Finding the biaxial strain in the (001) plane that gives Na3AlP2 (Ibam) the wanted band gap

The aim here is to find the biaxial strain in the (001) plane at which Na3AlP2 (Ibam) has a band gap of 1.264 eV, within 0.007 eV. The calculations use LDA in CP2K. Before these calculations, all structures had been relaxed with r2SCAN. Runs exist for -4.5, -3, -1.5 and 0 % and for no other settings.

Starting at -3 %, we get 1.380 eV.
Too high so far. To see which way the value moves, we add a run at -1.5 %, which gives 1.354 eV.
The direction was right, the distance not yet. The next run, at 0 %, gives 1.265 eV.
That counts as a match for the target, and the search ends here after three runs.

All runs mentioned so far are collected below, in the order they were carried out.

```
strain (%)  band gap (eV)
-3                  1.380
-1.5                1.354
0                   1.265
```